**Finding the strain along [110] under uniaxial stress that gives SiO2 (rutile) a target band gap**

The goal is the strain along [110] under uniaxial stress that brings the band gap of SiO2 (rutile) to 4.798 eV, within 0.020 eV. We calculate with PBE in VASP. For this question, the data set offers runs at -1.2, 0, +1.2 and +2.4 % and nowhere else.

The search begins at +1.2 %, which gives 4.912 eV. Too high, but one run leaves the direction unknown. We therefore run at 0 %, which yields 5.013 eV. A straight line through the two latest runs hits the target at roughly +2.6 %. At +2.4 %, the nearest available setting, the result is 4.810 eV. The result is close enough to the target, and no further run is needed.